This section finds the biaxial strain in the (001) plane at which the in-plane stress of Ga2InP3 (Imm2) comes to -1.0 GPa, within 0.2 GPa, using calculations with PET-MAD-S 1.6 in UPET. Calculations are available only at -2, -1, +1 and +2 %.

A first run at -2 % yields -2.4 GPa. So far the value is too low. It is known that more stretching needs more tensile stress, and this points to -1 % as the next setting. The calculation there gives -1.1 GPa. The result is within the tolerance, and with that the search is complete after two runs.